Which of the films that contain hafnium has the electron affinity we want

The question is which of 10 films that contain hafnium has an electron affinity of 1.18 eV, within 0.20 eV. I calculated the electron affinity for one candidate at a time, with PBEsol in SIESTA 5.4.2. The geometries come from an earlier relaxation with PBE. That is not the method behind the values here. Each candidate's band gap is known from earlier calculations, as follows:

\begin{tabular}{lrrr}
\hline
candidate & crystal structure & film & band gap (eV) \\
\hline
Y2HfO5(001) & Cmcm & 16.3 Å & 3.599 \\
SrHfO3(100) & I4/mcm & 5.8 Å & 3.819 \\
KLaHf2O6(100) & Imm2 & 11.7 Å & 3.623 \\
HfSnO4(001) & P2\_1/c & 5.4 Å & 2.233 \\
ZrHfO4(100) & Pmmn & 7.2 Å & 3.514 \\
Sr2HfSnO6(100) & I4/m & 8.7 Å & 2.356 \\
HfTiS4(010) & Pc & 11.9 Å & 0.417 \\
HfSiO4(010) & Cmmm & 6.6 Å & 1.950 \\
HfO2(001) & Pbca & 10.2 Å & 3.592 \\
HfGeO4(001) & I4\_1/a & 10.6 Å & 3.458 \\
\hline
\end{tabular}

Earlier results tell us something about films that contain hafnium. When the band gap is larger, the electron affinity is mostly smaller. I relied on that. I started with ZrHfO4(100), which gives 2.35 eV. Too high, so I picked SrHfO3(100), whose band gap is larger at 3.819 eV. Its result is 1.21 eV. That settles it, after two runs in total.